Question: at which pressure does the volume per atom of Nb2Co7 (C2/m) reach 11.60 Å³, within 0.05 Å³? Calculations with PET-OMat-S in UPET 0.3.1 are used to answer it. The available settings are restricted to 0, 5, 10 and 15 GPa.

A first calculation at 15 GPa gives 11.25 Å³. With the result too low, the search turns to the side indicated by physics: pressure lowers the volume per atom. Accordingly, 5 GPa is run next and returns 11.74 Å³.

A straight line through the last two runs reaches the target at about 7.9 GPa. The nearest available setting is 10 GPa, which gives 11.48 Å³. Neither 5 GPa nor 10 GPa reaches the tolerance, although the target of 11.60 Å³ lies between their results and the two settings are neighbours. The search therefore ends without a match. Closest: 10 GPa, with 11.48 Å³. By linear interpolation, the target would be reached at about 7.7 GPa.